We require a crystal, from 11 films that contain gallium, whose electron affinity is 3.571 eV (tolerance 0.040 eV). Each candidate is calculated in turn with GPAW at the HSE06@PBE level. The crystal structures were relaxed beforehand with r2SCAN. The band gap of each candidate is known from earlier calculations and is listed below.

<table>
<tr><th>candidate</th><th>crystal structure</th><th>film</th><th>band gap (eV)</th></tr>
<tr><td>AlGa2SbAs2(100)</td><td>I-4m2</td><td>8.2 Å</td><td>1.38</td></tr>
<tr><td>GaIn2P3(010)</td><td>Imm2</td><td>12.1 Å</td><td>1.79</td></tr>
<tr><td>GaP(10-10)</td><td>wurtzite</td><td>6.6 Å</td><td>2.21</td></tr>
<tr><td>AlGaInAs3(11-20)</td><td>P3m1</td><td>6.2 Å</td><td>1.03</td></tr>
<tr><td>Al2GaAs3(010)</td><td>Imm2</td><td>12.1 Å</td><td>1.71</td></tr>
<tr><td>Ga2InP3(10-10)</td><td>P6_3mc</td><td>3.4 Å</td><td>2.77</td></tr>
<tr><td>GaAs(110)</td><td>zinc blende</td><td>10.0 Å</td><td>1.36</td></tr>
<tr><td>AlGa4P5(100)</td><td>Imm2</td><td>5.8 Å</td><td>1.15</td></tr>
<tr><td>AlGaBAs3(11-20)</td><td>P3m1</td><td>7.7 Å</td><td>1.44</td></tr>
<tr><td>AlGa2InP4(010)</td><td>Cm</td><td>9.8 Å</td><td>2.29</td></tr>
<tr><td>AlGa2As2P(010)</td><td>Imm2</td><td>7.9 Å</td><td>1.78</td></tr>
</table>

In films that contain gallium, earlier calculations show the electron affinity tending to be smaller when the band gap is larger. Candidates are chosen with this in mind.

First candidate: Ga2InP3(10-10), giving an electron affinity of 3.038 eV.

Next comes GaP(10-10), chosen for its smaller band gap of 2.21 eV because the last result was too low, and it yields 3.552 eV.

That matches the target of 3.571 eV, so this is the crystal being looked for.